Zn3CdTe2Se2 (Cmm2): finding the share of Zn replaced by Mg that gives the wanted Poisson's ratio

Here we look for a share of Zn replaced by Mg that brings the Poisson's ratio of Zn3CdTe2Se2 (Cmm2) to 0.3047. The tolerance is 0.0020. The runs use PBE in VASP. The calculations can be done at 0, 33.3, 66.7 and 100 %. No other settings are available.

Our first setting is 66.7 %. It gives 0.3302. That is too high. One run does not tell us which way to go, so we try a second setting, 33.3 %. It gives 0.3186. That step went the right way, but not far enough. The next run is at 0 %, further on. It gives 0.3035. That falls within the tolerance. We are done after three runs. An interpolation between the runs puts exactly 0.3047 at roughly 2.6 %.